Here we search 10 crystals that contain indium for a band gap of 1.501 eV, allowing 0.060 eV either way. Every calculation is a PBEsol run in ABINIT, made for one candidate before moving on.

The table below gives the volume per atom of each candidate, taken from earlier calculations.

| candidate | structure | volume per atom (Å³) |
|---|---|---|
| GaInO3 | R3m | 12.1 |
| In3SbAsP | P3m1 | 29.3 |
| ScAl2InO6 | Imm2 | 9.7 |
| CaInAs | P3m1 | 26.7 |
| Al5InN6 | P3m1 | 11.2 |
| In2CdTe4 | I-4 | 34.4 |
| AlGa2InP4 | I-42m | 21.4 |
| Zn2GaIn3O8 | R-3m | 12.1 |
| InN | wurtzite | 15.5 |
| In3P2N | P3m1 | 21.9 |

Previous results for crystals that contain indium suggest that a larger volume per atom generally accompanies a smaller band gap. The choice of candidate is guided by this. We begin with InN, and its band gap is found to be 0.000 eV. The target has not been reached, and so the next choice is Al5InN6, with a smaller volume per atom (11.2 Å³). This gives 1.464 eV. So this is the crystal we were seeking, and no further candidates need be examined.